Searching among crystals of space group Amm2 for a given effective hole mass

The goal is a crystal with an effective hole mass of 0.267 mₑ, within 0.050 mₑ, from among 10 crystals of space group Amm2. Each candidate is computed separately using r2SCAN+rVV10 in VASP.

The minimum direct gap of each candidate is known from earlier calculations and is listed below.

| candidate | minimum direct gap (eV) |
|---|---|
| GaB2PN2 | 1.28 |
| InB5P3N3 | 0.69 |
| CrMoO6 | 2.07 |
| GaB5P3N3 | 0.79 |
| Al2B4As3N3 | 1.29 |
| AlB5P3N3 | 0.83 |
| WMo3O12 | 1.25 |
| Al2B4P3N3 | 1.55 |
| SnPbSeS | 1.01 |
| CrWO6 | 1.86 |

Previous results for crystals of space group Amm2 relate the two properties. Those with a larger minimum direct gap mostly have a larger effective hole mass, and this directs the choice. Starting with InB5P3N3, the result is 0.193 mₑ. The result falls short of the target. The next candidate should have a larger minimum direct gap, and GaB5P3N3, at 0.79 eV, is chosen. It yields 0.229 mₑ. The target was 0.267 mₑ. This crystal meets it within the tolerance, so the search stops here.